Nb2AsP (Pc): vary strain along [100] under uniaxial stress until the mean nearest-neighbour distance is 2.5407 Å (tolerance 0.0009 Å). Calculated with PBEsol using VASP. Runs are available only at -1.5, -1, -0.5 and 0 %.

Initial setting 0 %, result 2.5450 Å. The result is too high, and stretching a crystal usually moves its atoms apart. That points to -0.5 %, which was run next and gives 2.5401 Å. That meets the tolerance. No further runs needed.